Using r2SCAN in GPAW, I went through 12 crystals that contain arsenic one at a time to find one with a maximum zone-centre phonon frequency without LO shift of 419 cm⁻¹, allowing 20 cm⁻¹.

I started from the mean nearest-neighbour distance values that earlier calculations had produced for the candidates:

| candidate | structure | mean nearest-neighbour distance (Å) |
|---|---|---|
| AlGa2SbAs2 | Imm2 | 2.5046 |
| NaYAsBr | P4/mmm | 2.8845 |
| AlIn2As3 | I-4m2 | 2.5548 |
| Ga2BAs3 | P3m1 | 2.2660 |
| Al2AsP | P-4m2 | 2.4035 |
| AlIn2As3 | Imm2 | 2.5187 |
| Al2SbAs | P3m1 | 2.5333 |
| ZnSnAs2 | I-42d | 2.5006 |
| Ga3AlAs4 | I-42m | 2.4580 |
| B3AsP2 | I-4m2 | 1.9877 |
| NaAs3 | R-3m | 2.4211 |
| AlAs | zinc blende | 2.4609 |

In earlier results for crystals that contain arsenic, the maximum zone-centre phonon frequency without LO shift was mostly lower when the mean nearest-neighbour distance was larger, which I used to pick the next candidate. My first pick was Ga2BAs3, with a result of 644 cm⁻¹. That was too high, so I took a crystal with a larger mean nearest-neighbour distance next: AlIn2As3 (I-4m2), with a mean nearest-neighbour distance of 2.5548 Å. It gave 350 cm⁻¹. From a linear estimate based on the last two results, the target corresponded to a mean nearest-neighbour distance of roughly 2.4870 Å. The closest remaining candidate was ZnSnAs2, at 2.5006 Å, which gave 237 cm⁻¹. The step to ZnSnAs2 led away from the target, against expectation, so the mean nearest-neighbour distance did not tell the whole story. The search continued. Since the value was too low, I went for NaAs3, with a smaller mean nearest-neighbour distance of 2.4211 Å. It came out at 401 cm⁻¹. That was within the tolerance of the target, so this crystal was the one I was looking for.